## Searching crystals of space group P4_2/mnm for a target density

Among 15 crystals of space group P4_2/mnm, the aim is to find a crystal with a density of 2.939 g/cm³, within 0.300 g/cm³. The calculations use HSE06 in VASP 6.6.1 and treat one candidate at a time. The table below gives the known mean atomic mass of each candidate.

| candidate | mean atomic mass (u) |
|---|---|
| Ta2ZnO6 | 58.1 |
| MgTe | 76.0 |
| KO | 27.5 |
| BeS | 20.5 |
| LiO | 11.5 |
| In3Os | 133.7 |
| NaO | 19.5 |
| CdS | 72.2 |
| ZnS | 48.7 |
| MgC2 | 16.1 |
| MgSe | 51.6 |
| CaC2 | 21.4 |
| MgS | 28.2 |
| In3Ru | 111.4 |
| BeO | 12.5 |

The search is guided by earlier results for crystals of space group P4_2/mnm, in which those with a higher mean atomic mass mostly also have a higher density. Starting with CdS, the calculation gives 4.468 g/cm³. The result lies above the target. The next candidate therefore has a lower mean atomic mass: ZnS, at 48.7 u, which gives 3.863 g/cm³. According to a straight line through the last two results, a mean atomic mass of about 12.8 u should meet the target. The closest of the remaining crystals is BeO, with 12.5 u, which gives 2.929 g/cm³. This crystal is the one that was looked for, and the search ends after three runs.